**Crystals of space group Cm: selection by Young's modulus**

Question: which of 11 crystals of space group Cm has a Young's modulus of 221.53 GPa, within 7.00 GPa? The Young's modulus is calculated with MACE-MPA-0 in MACE, one candidate at a time.

The candidates and their mean nearest-neighbour distance, taken from earlier calculations:

| candidate | mean nearest-neighbour distance (Å) |
|---|---|
| MgHgS2 | 2.501 |
| Al6Sb5As | 2.617 |
| WMoSb2P2 | 2.498 |
| Ti7NiSi8 | 2.434 |
| Al2In3As3N2 | 2.196 |
| Co2CuPt | 2.538 |
| Na4Mg4Sb3P | 2.798 |
| CdPb3Te2Se2 | 3.050 |
| Ba2Sr2Si5Sn3 | 2.788 |
| Ta3Nb4VC8 | 2.221 |
| In2Ni3Sb2 | 2.600 |

Among crystals of space group Cm, a larger mean nearest-neighbour distance mostly goes with a lower Young's modulus, according to earlier results. The choice of the next candidate follows this trend.

Starting with CdPb3Te2Se2 gives 41.35 GPa. The value is below the target. The next candidate, Ti7NiSi8, has a smaller mean nearest-neighbour distance (2.434 Å) and gives 166.73 GPa. Too low. Moving to a smaller mean nearest-neighbour distance, Ta3Nb4VC8 (2.221 Å) is calculated next and gives 219.89 GPa. With a deviation from 221.53 GPa inside the tolerance, this crystal is the one sought.